The aim here is to find the biaxial strain in the (11-20) plane at which the volume per atom of Al7Pt3WMo (P312) comes to 14.728 Å³, within 0.030 Å³. Each step is a PBE calculation run in VASP. Calculations are available only at -4.5, -3, -1.5 and 0 %, so the answer has to be one of these settings.

The search opens with a run at -1.5 %, which gives 15.082 Å³. With the value too high, the relevant fact is that stretching a crystal usually gives it more volume. Accordingly the next run uses -3 %, giving 14.903 Å³. Fitting a straight line to the last two runs puts the target at about -4.5 %. We take -4.5 %, as close as we can get, and find 14.713 Å³. The result is therefore acceptable and no further runs are needed.

For reference, the table below gathers all the runs, in the order in which they were made.

| strain (%) | volume per atom (Å³) |
|---|---|
| -1.5 | 15.082 |
| -3 | 14.903 |
| -4.5 | 14.713 |